### A wanted volume per atom for HfSe2 (CdI2 type): finding the right strain along [0001] under uniaxial stress

At which strain along [0001] under uniaxial stress does the volume per atom of HfSe2 (CdI2 type) come to 24.4 Å³, within 0.1 Å³? This is found out here by a series of calculations with rev-vdW-DF2, carried out in VASP. For this question, the settings at which runs can be carried out are -2, -1, 0, +1 and +2 %, and no others.

The first run is made at 0 %, and a value of 24.8 Å³ is obtained. The result obtained so far is too high. This can be corrected by using the fact that stretching a crystal usually gives it more volume. On that basis -1 % is chosen, giving 24.6 Å³. A straight line through the last two runs reaches the target at about -2.0 %. The nearest setting available is -2 %, where 24.4 Å³ is obtained. The difference from the target, 24.4 Å³, is now within the tolerance, so the search can be ended.